We look for a crystal among 8 crystals of space group P-62m that contain oxygen whose mean nearest-neighbour distance is 1.34 Å, to within 0.03 Å. Each candidate is calculated in turn, using PBEsol in the unnamed plane-wave code. The table below lists the mean atomic mass of each candidate, which is already known.

| candidate | mean atomic mass (u) |
|---|---|
| ZrTi5O6 | 35.55 |
| Ca2PH3O6 | 17.51 |
| Ca2AsH3O6 | 21.17 |
| ZrO | 53.61 |
| Ca2H3NO6 | 16.10 |
| TiO | 31.93 |
| BaSr5O6 | 55.95 |
| HfO | 97.24 |

The choice of candidates follows a trend seen in earlier results for crystals of space group P-62m that contain oxygen. In these, a higher mean atomic mass usually comes with a larger mean nearest-neighbour distance.

1. The search begins with ZrTi5O6, which gives a mean nearest-neighbour distance of 2.05 Å.
2. The value is above the target. The next candidate needs a lower mean atomic mass. Ca2H3NO6 has 16.10 u and gives 1.32 Å.

This crystal fulfils the target of 1.34 Å. The search is complete.